## Which of the crystals of space group Pmmm has the wanted Debye temperature?

The task is to pick from 14 crystals of space group Pmmm the one whose Debye temperature comes within 9.00 K of 423.46 K. Calculations with PET-OMat-S in UPET 0.3.1 are run for one candidate at a time.

The volume per atom of every candidate is already known from earlier calculations, and the values are collected in the following table.

```json
[
  {"candidate": "Fe3CoNi5Pt3", "volume per atom (Å³)": 12.1},
  {"candidate": "NiRu3", "volume per atom (Å³)": 13.1},
  {"candidate": "LiLaPbP2", "volume per atom (Å³)": 22.2},
  {"candidate": "HfTi2V2Si3", "volume per atom (Å³)": 14.9},
  {"candidate": "TiTaAlCo", "volume per atom (Å³)": 14.9},
  {"candidate": "MnCoNiPt", "volume per atom (Å³)": 12.5},
  {"candidate": "KHf2FeO6", "volume per atom (Å³)": 14.5},
  {"candidate": "MnFeNi5Pt", "volume per atom (Å³)": 11.9},
  {"candidate": "TiCrCN", "volume per atom (Å³)": 9.5},
  {"candidate": "ZrTa3Si4", "volume per atom (Å³)": 16.4},
  {"candidate": "GaNi2Cu2Ag3", "volume per atom (Å³)": 14.1},
  {"candidate": "Ni2CuIr", "volume per atom (Å³)": 12.1},
  {"candidate": "Al3Co4Ge", "volume per atom (Å³)": 11.7},
  {"candidate": "TiAlCoW", "volume per atom (Å³)": 14.2}
]
```

For crystals of space group Pmmm, earlier results indicate that volume per atom and Debye temperature mostly run against each other. A larger volume per atom tends to mean a smaller value of Debye temperature, and we let this steer the search. Beginning with Al3Co4Ge, we find 458.78 K. This is too high, so we turn to a crystal with a larger volume per atom: Fe3CoNi5Pt3, whose volume per atom is 12.1 Å³. It gives 421.91 K. We have therefore found the crystal we were looking for, after two runs in total.